## Matching a set value of defect formation energy in a screen of point defects in crystals that contain tantalum

It was to be determined which of 10 point defects in crystals that contain tantalum has a defect formation energy of 1.97 eV within 0.20 eV. Candidates were calculated one after the other using VASP 6.6.1 at the LDA level.

From earlier calculations, the following values of maximum shift of a host atom are available for the candidates.

```
candidate	crystal structure	defect	max. shift of a host atom (Å)
TaNbVN3	P3m1	V-on-Ta antisite, cell of 24 atoms	0.0
TaSbO5	Pm	O vacancy (next to 2 Sb and 1 Ta), cell of 27 atoms	0.2
Ta2NbAl9	C2/m	Ta vacancy, cell of 23 atoms	0.1
Ta6CN2	P312	C-on-N antisite (site 1 of 2), cell of 27 atoms	0.0
NaTaO3	P4/mbm	Na vacancy, cell of 29 atoms	0.1
Ta3Nb2C5	C2/m	C vacancy (site 2 of 3), cell of 29 atoms	0.1
ZrHfTa2Si4	Pmm2	Hf vacancy, cell of 31 atoms	0.2
TiTaCo6	P4/mmm	Ta-on-Ti antisite, cell of 32 atoms	0.0
TaNbC2	R-3m	Nb-on-Ta antisite, cell of 28 atoms	0.0
TaCo3CuW	R3m	Ta vacancy, cell of 23 atoms	0.3
```

In earlier results for point defects in crystals that contain tantalum, candidates with a larger maximum shift of a host atom mostly showed a higher defect formation energy as well. The search is directed accordingly.

The first candidate was the Nb-on-Ta antisite in TaNbC2, for which a defect formation energy of 0.05 eV was obtained. The value falls short of the target. Accordingly, the Ta vacancy in Ta2NbAl9, whose maximum shift of a host atom is larger at 0.1 Å, was calculated next and yielded 2.06 eV. This crystal meets the tolerance and is recorded as the result of the search, which required two runs.